Out of 14 crystals that contain silicon, I looked for one with an elastic constant C13 of 75.97 GPa, within 4.00 GPa. Each candidate was calculated in turn using PET-OMat-S in UPET. The formation energy of each candidate is already known from earlier calculations and is listed in the table below.

| candidate | structure | formation energy (eV/atom) |
|---|---|---|
| Fe4Si3Sn | R3 | −0.20 |
| FeCoSiGe | P4mm | −0.21 |
| Co4RuSi10 | I4/mmm | −0.41 |
| Co2IrRuSi8 | R3m | −0.41 |
| AlFe6Si | R-3m | −0.25 |
| LiRu3Si2 | P6/mmm | −0.10 |
| CoNi4Si10 | R-3m | −0.39 |
| Si2SnC3 | P3m1 | 0.23 |
| HfTiRu4Si4 | P4/mmm | −0.61 |
| Co4NiSi10 | I4/m | −0.45 |
| Co2PtSi3 | P4/mmm | −0.31 |
| CdSiTeC | R3m | 0.60 |
| MgSi2GeP4 | I-4 | −0.16 |
| VSiC2 | R3m | 0.07 |

Earlier results for crystals that contain silicon show that those with a higher formation energy mostly have a lower elastic constant C13, and this was used to guide the choice of candidates.

First, MgSi2GeP4 was calculated, and the result is 44.84 GPa. Since the result is too low, I moved to Co4RuSi10, whose formation energy is lower at −0.41 eV/atom, and this gives 140.28 GPa. A linear estimate based on the last two results suggests a formation energy of about −0.24 eV/atom. Of the remaining crystals, AlFe6Si (−0.25 eV/atom) lies nearest to this, and its result is 73.37 GPa. Since this is within the tolerance, the search ended here with the crystal that was being looked for, having needed three runs.